This section searches 14 tin-doped crystals for a substitution energy of 5.1 eV within 0.2 eV, calculating one candidate at a time with PET-OMAD-S in UPET.

The distance to the site's neighbours of each candidate is known from earlier calculations and is listed in the following table.

```
candidate   crystal structure                                                                defect  mean distance to neighbours (Å)
Sb                       R-3m  Sn-doped, +1.5% biaxial strain in the (0001) plane, cell of 32 atoms                             3.12
TiNb2Mo4                 Fmm2                                            Sn-doped, cell of 28 atoms                             3.00
TiS                 NiAs type                                            Sn-doped, cell of 36 atoms                             2.61
Al4AsP3                  Amm2                                            Sn-doped, cell of 32 atoms                             2.53
GaSb              zinc blende                                            Sn-doped, cell of 32 atoms                             2.60
Pd4Si3Ge                   R3                                            Sn-doped, cell of 32 atoms                             2.86
ZrSi2                    Cmcm   Sn-doped, +1.2% biaxial strain in the (001) plane, cell of 30 atoms                             2.82
In4SbAs3                P-43m                                            Sn-doped, cell of 32 atoms                             2.73
TiMoN2                  P-6m2                                            Sn-doped, cell of 36 atoms                             2.28
AlNi                CsCl type                                            Sn-doped, cell of 32 atoms                             2.56
AlGaO3                    R32                                            Sn-doped, cell of 40 atoms                             2.06
ZrAs                 P6_3/mmc                                            Sn-doped, cell of 32 atoms                             2.89
Al8Cu2PtIr               C222                                            Sn-doped, cell of 36 atoms                             3.02
ScTaPb2O6                Pmm2                                            Sn-doped, cell of 40 atoms                             2.55
```

Among tin-doped crystals, a larger distance to the site's neighbours has mostly gone with a lower substitution energy in earlier results, and the choice is made accordingly. Sn-doped ZrSi2 is calculated first and gives 0.5 eV. Since the value is too low, the search moves to a smaller distance to the site's neighbours and takes Sn-doped AlGaO3 (2.06 Å), which yields 5.2 eV. This is the crystal that was looked for, and the search stops here.